Which pressure gives Al3B5N8 (Pmm2) a lattice parameter a of 5.4357 Å? We accept any result within 0.0020 Å. To find out, we run rev-vdW-DF2 calculations in VASP. Only the following settings can be chosen for a run: 0, 2, 4 and 8 GPa.

At 0 GPa, the first calculation yields 5.4472 Å. The current value is too high. Here the physics helps, since pressure usually shortens the lattice parameters. The next setting is therefore 2 GPa. It gives 5.4350 Å. This is within the tolerance. So the search stops here. If we interpolate between the runs, we can go one step further. Exactly 5.4357 Å would be reached near 1.89 GPa.